Which of 11 crystals of three elements has a Debye temperature of 766.7 K, within 10.0 K? The Debye temperature is calculated with PET-MAD-S 1.6 in UPET, one candidate at a time.

The table below shows each candidate's volume per atom, as found in earlier calculations.

\begin{tabular}{lrr}
\hline
candidate & structure & volume per atom (Å³) \\
\hline
Na2CdSi & F-43m & 20.44 \\
AlCuRu2 & Heusler & 12.99 \\
BaSrF4 & R-3m & 17.99 \\
NaSnP & P6\_3mc & 25.23 \\
MgCdO2 & P4/mmm & 11.55 \\
ZrTi4N5 & Immm & 10.12 \\
W2Si3Ge & Amm2 & 13.76 \\
ScInN2 & P2/m & 11.93 \\
Nb2VSn & Ama2 & 17.50 \\
NbVP2 & Imm2 & 14.65 \\
Li2ClF & P4/mmm & 12.88 \\
\hline
\end{tabular}

Earlier results for crystals of three elements show that those with a larger volume per atom mostly have a lower Debye temperature, which helps guide the choice. We start with BaSrF4. Its Debye temperature comes out at 327.3 K. That is too low, so a crystal with a smaller volume per atom is next: ZrTi4N5, whose volume per atom is 10.12 Å³. It gives 771.9 K. This is the crystal we were looking for, found after two runs.